The band gap of Bi2Te2Se (single layer) depends on the biaxial strain in its plane. Using HSE06@PBE in GPAW 26.7.0, we search for the setting that brings it to 1.30 eV, within 0.02 eV. Structural relaxation was carried out beforehand, with PBEsol. Runs are available at -2, -1, 0, +1 and +2 % and at no other settings.

A first calculation is made at 0 %. The result is 1.33 eV. The value is above the target, and one run alone does not indicate the direction of change. A second run at +2 % gives 1.15 eV.

The target is bracketed by the runs at 0 % and +2 %. A run at +1 %, which lies between them, gives 1.29 eV. Since this is within the tolerance, the search is complete.